We want to find the strain along [0001] under uniaxial stress at which the volume per atom of AlInO3 (R3m) reaches 11.035 Å³, within 0.006 Å³. To answer this, we run SevenNet-l3i5+D3(BJ) calculations in SevenNet. We are restricted here to a fixed set of settings, namely -0.8, 0, +0.8 and +1.6 %.

We start with 0 % and obtain 11.073 Å³. The result is too high. Physics helps with the next choice here: stretching a crystal usually gives it more volume. Following this, we move to -0.8 %, which gives 11.033 Å³. This is within the tolerance, so the search ends here.